To find the strain along [111] under uniaxial stress that gives BP (zinc blende) a mean nearest-neighbour distance of 1.9762 Å within 0.0010 Å, I ran a series of PBE calculations with GPAW 26.7.0. Only a fixed set of settings could be run, namely -2.4, -1.2, 0, +1.2 and +2.4 %.

The first run, at 0 %, gave 1.9707 Å. The last result was too low, and because stretching a crystal usually moves its atoms apart, the following run used +1.2 %. It returned 1.9734 Å. From a straight line through the previous two runs, I estimated about +2.4 %. The nearest setting available was +2.4 %, where the value came out as 1.9759 Å. Since this value lies within the tolerance, no further runs were needed, and the search took three runs in total.